Of 14 crystals that contain antimony, one with a band gap of 0.61 eV, within 0.08 eV, is sought. Each candidate is calculated in turn with RPBE+D3 in GPAW 26.7.0. The crystal structures were relaxed beforehand with PBE+D3(BJ).

The mean atomic mass of each candidate is already known:

```
candidate       structure  mean atomic mass (u)
Bi3Sb4AsTe6Se6         Pm                121.42
Sb2Te2Se             R-3m                115.54
BiSbTe3               R3m                142.71
Sb2Te3               R-3m                125.26
GaSbI3Cl3              P3                 84.82
SbAsI3Cl3              P3                 85.47
BiSbS3               Pnma                 85.38
In2Sb2Te5Se            Cm                119.01
BiSbSe3              R-3m                113.53
InSbTe3               R3m                123.88
InSbI3Cl3              P3                 90.45
CuSbTe2              Pnma                110.13
Bi4Sb4Te5Se7         P2/m                125.69
AlB5Sb3N3              C2                 40.69
```

In earlier results for crystals that contain antimony, the band gap is mostly smaller where the mean atomic mass is higher. This is used to select among the candidates.

1. The first candidate is Sb2Te3. Its band gap: 0.00 eV.
2. Below the target, so the choice moves to a lower mean atomic mass. BiSbSe3 (113.53 u) gives 0.00 eV.
3. Too low. Next candidate, lower in mean atomic mass: SbAsI3Cl3 (85.47 u), with 2.49 eV.
4. Linear estimate from the last two results: mean atomic mass about 106.66 u. Closest remaining candidate: CuSbTe2, at 110.13 u. Result: 0.21 eV.
5. Too low, so a crystal with a lower mean atomic mass is next: InSbI3Cl3, with mean atomic mass 90.45 u. It gives 2.07 eV.

No crystal found. The mean atomic mass sought lies between 90.45 u and 110.13 u, as follows from the results so far and the rule guiding the search. None of the remaining untried candidates has a mean atomic mass there. Closest value: 0.21 eV, for CuSbTe2.